Setting the volume per atom of HfWO4 (P4/mmm) through the biaxial strain in the (110) plane

Search over biaxial strain in the (110) plane for HfWO4 (P4/mmm), target volume per atom 10.815 Å³ within 0.020 Å³, using PET-MAD-S 1.6 in UPET. Runs are possible only at 0, +1, +2 and +3 %.

Run 1, at 0 %, gives 10.305 Å³. The value is too low. Since stretching a crystal usually gives it more volume, the next setting is +2 %, which gives 10.632 Å³. A straight line through the last two runs reaches the target near +3.1 %. The nearest available setting is +3 %, which gives 10.802 Å³. This lies within tolerance. No further runs are needed.